Here it is shown how the pressure can be found at which the mean nearest-neighbour distance of BaTiO3 (R3m) equals 2.073 Å to within 0.002 Å. Each run is a calculation with PBEsol in VASP. Calculations can be run only at the following settings: 0, 4, 8 and 16 GPa.

A value of 2.097 Å is found in the first run, which is made at 16 GPa. A value that is too high was found at the first setting, which lies at the edge of the available range. All remaining candidates are on one side of it. 4 GPa is therefore chosen, and the result is 2.073 Å. The difference from the target, 2.073 Å, is now within the tolerance, so the search can be ended.